## Setting the volume per atom of Ru (hcp) through the biaxial strain in the (0001) plane

Using optB88-vdW in CP2K, I looked for the biaxial strain in the (0001) plane that brings the volume per atom of Ru (hcp) to 14.17 Å³, to within 0.02 Å³. Keep in mind that we can run it at -1, -0.5, 0, +0.5 and +1 %, and at no other setting.

The first run was at 0 %, with a result of 13.97 Å³.

The value so far is too low. Since stretching a crystal usually gives it more volume, the next setting belongs on the side that corrects this, so I tried +1 %, which gives 14.16 Å³.

That meets the target within the tolerance, so there was no need to go further. In all, the search used two runs.